We look for the pressure at which SnAsF (half-Heusler) has a lattice parameter a of 6.1453 Å, within 0.0070 Å, using PBE in GPAW 26.7.0. Only the settings 0, 1.5, 3 and 6 GPa are available for runs.

At 0 GPa, the first result is 6.2208 Å. So far the result is too high, and pressure usually shortens the lattice parameters. That points to 3 GPa as the next setting. It gives 6.1414 Å. That is within the tolerance, which ends the search after two runs.